Calculations with PET-OMAD-S+D3(BJ) in UPET 0.3.1 are made one candidate at a time to find which of 9 crystals that contain copper has a formation energy of -0.37 eV/atom, within 0.01 eV/atom. Previously calculated values of mean nearest-neighbour distance are as follows.

```json
[
  {"candidate": "CuCl (zinc blende)", "mean nearest-neighbour distance (Å)": 2.264},
  {"candidate": "Cu4Br3Cl (P-43m)", "mean nearest-neighbour distance (Å)": 2.310},
  {"candidate": "In2CuAuTe2Se2 (C2)", "mean nearest-neighbour distance (Å)": 2.494},
  {"candidate": "Zn2Cu4SiGeSe8 (Amm2)", "mean nearest-neighbour distance (Å)": 2.339},
  {"candidate": "CuInS2 (I-42d)", "mean nearest-neighbour distance (Å)": 2.308},
  {"candidate": "CuSbS2 (Pnma)", "mean nearest-neighbour distance (Å)": 2.294},
  {"candidate": "GaCuSe2 (I-42d)", "mean nearest-neighbour distance (Å)": 2.367},
  {"candidate": "ZnCu2SnSeS3 (P1)", "mean nearest-neighbour distance (Å)": 2.286},
  {"candidate": "CuSbTe2 (Pnma)", "mean nearest-neighbour distance (Å)": 2.585}
]
```

In earlier results for crystals that contain copper, the formation energy is mostly higher when the mean nearest-neighbour distance is larger. This relation is used to select the next candidate.

The calculation for Zn2Cu4SiGeSe8, chosen first, gives a formation energy of -0.30 eV/atom. The result is too high. The next candidate, CuSbS2, has a smaller mean nearest-neighbour distance (2.294 Å) and gives -0.37 eV/atom. The search ends here, since this crystal meets the target within the tolerance.